The question is which strain along [100] under uniaxial stress brings the mean nearest-neighbour distance of Hf3TiO8 (Immm) to 2.0187 Å, within 0.0010 Å. It is answered with PET-OMat-S in UPET 0.3.1. Values are available at -3, -1.5, 0, +1.5 and +3 %. Other settings have no entries.

The first run, at 0 %, gives 2.0294 Å.
The last value was too high. It is known that stretching a crystal usually moves its atoms apart. The next run therefore uses −3 %, and the result is 2.0187 Å.
The target is met within the tolerance. The search ends after two runs.